**Finding the strain along [001] under uniaxial stress that gives AlAgSe2 (I-42d) the wanted uniaxial stress**

At which strain along [001] under uniaxial stress does the uniaxial stress of AlAgSe2 (I-42d) reach 0.244 GPa, within 0.020 GPa? To answer this, we ran MACE-MPA-0 calculations in MACE. We only have calculations at -1, -0.5, +0.5 and +1 %, so those are the settings to choose from.

A first calculation at +0.5 % comes out at 0.121 GPa. The value so far is too low. Since more stretching needs more tensile stress, the next setting to try is +1 %, which gives 0.251 GPa. That result is within the tolerance, which ends the search.